**Finding the strain along [001] under uniaxial stress that gives LiBO2 (P2_1/c) a target band gap**

Here I determine, with LDA calculations in GPAW 26.7.0, the strain along [001] under uniaxial stress at which LiBO2 (P2_1/c) has a band gap of 5.64 eV within 0.01 eV. I used structures that had been relaxed beforehand with PBEsol. My calculations cover -2.25, -1.5, -0.75 and 0 % and nothing else.

I start at 0 %, which gives 5.59 eV. The first run uses the setting at one end of the range and gives a value that is too low. Only settings on one side remain, so -0.75 % comes next. It gives 5.64 eV. This falls within the tolerance, so I ended the search.